## Finding a crystal with a given effective electron mass among crystals that contain hydrogen

The aim is to find, among 10 crystals that contain hydrogen, one with an effective electron mass of 0.63 mₑ, within a tolerance of 0.01 mₑ. The calculations use PBEsol in the unnamed plane-wave code and are done one candidate at a time.

The table below lists the band gap of each candidate, taken from earlier calculations.

```
candidate         band gap (eV)
Ca2PH3O6 (P-62m)           1.36
La2HSe2F (P-6m2)           1.63
NaLiH4N2 (Fdd2)            2.17
NaH3SeO5 (Cc)              3.81
Ag2HIO (Pnma)              1.15
KLuMgH6 (P3m1)             1.23
Ba2ZnH6 (I4/mmm)           1.46
Na2HIO (Pnma)              3.35
CsRb3H4 (Pm-3m)            2.25
Na3LiH4 (Pm-3m)            3.39
```

Earlier results for crystals that contain hydrogen show that those with a larger band gap mostly have a larger effective electron mass. This guides the choice of the next candidate. The first candidate is NaH3SeO5, whose effective electron mass comes out at 0.66 mₑ. The result lies above the target, so the search moves to a smaller band gap. Na2HIO, at 3.35 eV, gives 0.39 mₑ. Too low. Moving to a larger band gap, the search takes Na3LiH4, at 3.39 eV, which returns 0.63 mₑ. This is the crystal we were looking for, and the search ends here.